Using CP2K with LDA, we search for the pressure at which NaSbF6 (Fm-3m) reaches a density of 3.18 g/cm³, within 0.03 g/cm³. Calculations are available only at the following settings: 0, 1.5, 3 and 6 GPa.

A first run at 0 GPa yields 3.10 g/cm³. The value so far is too low. Since pressure raises the density, the next setting should lie on the side this indicates, so we try 1.5 GPa. It gives 3.24 g/cm³. The search ends without a matching setting. Between 0 GPa and 1.5 GPa, which lie next to each other, the result passes through 3.18 g/cm³, but neither of them comes within the tolerance. Of the two, 1.5 GPa is closer, with 3.24 g/cm³. Interpolating linearly, the target would be reached at about 0.9 GPa.